I want to find the biaxial strain in its plane at which HfSn2SeS5 (single layer) has a mean nearest-neighbour distance of 2.5747 Å, within 0.0010 Å. For this I use MACE-MPA-0 in MACE. The runs I have available cover -1.5, -0.75, 0, +0.75 and +1.5 % and nothing in between.

To start, I take 0 % and get 2.5876 Å. Since the value is too high and stretching a crystal usually moves its atoms apart, I shift to −1.5 %. The result there is 2.5745 Å. That is within the tolerance, so I stop here. Interpolated between the runs, the setting for exactly 2.5747 Å comes to about −1.477 %.